## Locating a crystal of a given band gap among crystals that contain antimony

Using GLLB-SC in GPAW, we calculate the band gap of 11 crystals that contain antimony one by one until one reaches 2.4 eV within 0.1 eV. A relaxation with PBE+D3(BJ) precedes these calculations and fixes the structures. The table lists the mean atomic mass of each candidate, which is already known.

| candidate | mean atomic mass (u) |
|---|---|
| Sb2IBrO2 (P4mm) | 80.4 |
| BiSb3Te5Se (R3m) | 129.1 |
| BiSbS2I2 (Pmc2_1) | 108.1 |
| SbSBr (Pnma) | 77.9 |
| Bi2Sb2Se3S3 (Cm) | 99.5 |
| Sb4Se3S3 (Pm) | 82.0 |
| Bi2Sb6Te10SeS (Pm) | 126.8 |
| Bi2Sb2TeSe3S2 (Cm) | 109.0 |
| Sb2TeSe2 (R-3m) | 105.8 |
| Bi2Sb2Se3S3 (R3m) | 99.5 |
| SbI3 (R-3) | 125.6 |

Earlier work on crystals that contain antimony shows the band gap mostly falling as the mean atomic mass rises, so candidates with a higher mean atomic mass are expected to have a smaller band gap.

1. Bi2Sb2Se3S3 (Cm) comes first and gives 0.5 eV.
2. Since the value lies below the target, we choose a lower mean atomic mass and calculate Sb2IBrO2 (80.4 u), which gives 2.4 eV.

This crystal is the one the search looks for, so it ends here.